## Choosing biaxial strain in its plane to set the film height of Pt2Se3S (single layer)

At which biaxial strain in its plane does the film height of Pt2Se3S (single layer) reach 2.723 Å, within 0.009 Å? I answer this with PBEsol calculations in GPAW. Available settings: -2, -1, 0, +1 and +2 %. Calculations at other settings are not possible.

At 0 %, the result is 2.675 Å.

This is too low. A single run does not tell me the direction, so I add a run at -2 % and get 2.762 Å.

The linear estimate from the last two runs is about -1.1 %. I run the closest setting, -1 %, and get 2.717 Å.

This meets the target within the tolerance, which ends the search after three runs.